Using VASP 6.6.1 and mBEEF, we look for the pressure at which the calculated minimum direct gap of CdCu2SiSe2S2 (Fmm2) equals 1.28 eV, allowing a deviation of 0.01 eV. The set of possible settings is fixed: runs can be made at 0, 0.5, 1 and 2 GPa, but not at any other value.

As a starting point we take 0 GPa, and the result is 1.22 eV.

Run one took an extreme setting and fell short. Settings on one side are all that is left. Trying 1 GPa gives 1.28 eV.

The result is within the accepted tolerance, so we can stop.